### A target minimum direct gap among crystals of four elements

Goal: a minimum direct gap of 3.12 eV (tolerance 0.10 eV) among 9 crystals of four elements. Method: LDA in GPAW, one candidate per run. I took the structures from an earlier relaxation at the r2SCAN+D3(BJ) level. The table below lists the mean atomic mass of each candidate, which was already known.

| candidate | mean atomic mass (u) |
|---|---|
| SnBiPS6 (R3) | 61 |
| W2SnSe2S4 (Cm) | 86 |
| NbAgSe2O7 (Cmcm) | 43 |
| Li2MgZnF6 (P4/mmm) | 22 |
| Mo2TeSe2S (Pm) | 85 |
| SnH4N2F2 (C2/m) | 21 |
| GaInSeS2 (Cmc2_1) | 66 |
| Sb6Te4Se4S (Cm) | 106 |
| HfPtSe2S2 (Pm) | 99 |

To choose among the candidates, I rely on earlier results for crystals of four elements, which show that those with a higher mean atomic mass mostly have a smaller minimum direct gap. I started with NbAgSe2O7 and obtained 1.51 eV. The result is below the target. Next came SnH4N2F2, with a lower mean atomic mass of 21 u, which gave 3.18 eV. This crystal is the one I was looking for.